The aim is to find the biaxial strain in the (001) plane at which MoSiGe (I4mm) has a volume per atom of 14.8 Å³ (tolerance 0.1 Å³). Calculations were run with PET-OMat-S in UPET 0.3.1. The available settings are limited to -0.75, 0, +0.75 and +1.5 %.

Run 1 is at 0 % and gives 14.4 Å³.

It is known that stretching a crystal usually gives it more volume. As the value at this point was too low, +1.5 % was chosen next and returned 14.8 Å³.

The value is accepted, being within the tolerance, and the search ends.